### Searching crystals of four elements for a wanted value of minimum direct gap

The exercise asked which of 9 crystals of four elements had a minimum direct gap of 0.90 eV, within 0.08 eV. The minimum direct gap was calculated with PBEsol in VASP 6.6.1, one candidate at a time. Each candidate's formation energy had been calculated earlier. The values were as follows.

| candidate | formation energy (eV/atom) |
|---|---|
| GaIn3Cu4O8 (C2/m) | -1.2253 |
| TiWH2O6 (R3) | -1.8957 |
| In4SiSnO10 (Amm2) | -1.8086 |
| Ga2In2AsP3 (Cm) | -0.2692 |
| RbPb2IO6 (Fm-3m) | -0.8437 |
| Al6SbAs2P3 (P3m1) | -0.4031 |
| La2NiHgO6 (R-3) | -2.0636 |
| Mg2ScNbO6 (P4/mmm) | -2.5180 |
| Mg2HfTiO6 (R3) | -3.1786 |

Among crystals of four elements, earlier results showed that the minimum direct gap was mostly smaller where the formation energy was higher. The search followed this trend.

Starting with TiWH2O6, we found a minimum direct gap of 2.45 eV. The last value exceeded the target, so Al6SbAs2P3, with its higher formation energy of -0.4031 eV/atom, was calculated next, giving 0.37 eV. Drawing a straight line through the last two results, we estimated that the target lay at a formation energy of about -0.7834 eV/atom. The closest remaining candidate was RbPb2IO6 (-0.8437 eV/atom), which gave 1.99 eV. The search was closed after three runs. Based on what had been computed and on the rule that steered the choice of candidates, a formation energy between -0.8437 eV/atom and -0.4031 eV/atom was expected for the wanted crystal. No untried candidate fell between those bounds. The result nearest to the goal was 0.37 eV, obtained for Al6SbAs2P3.